At what biaxial strain in the (001) plane does the in-plane stress of GeO2 (C222_1) reach -1.42 GPa, within 0.10 GPa? Calculations with PET-MAD-S 1.6 in UPET 0.3.1 answer this. The choice of setting is limited to -2, -1, +1 and +2 %.

The first run, at +1 %, gives 0.65 GPa. The value so far is too high. It is known that more stretching needs more tensile stress. The next setting is therefore -2 %. It gives -1.43 GPa. This is within the tolerance of the target. The search ends. The setting for exactly -1.42 GPa is about -1.99 %, by interpolation between runs.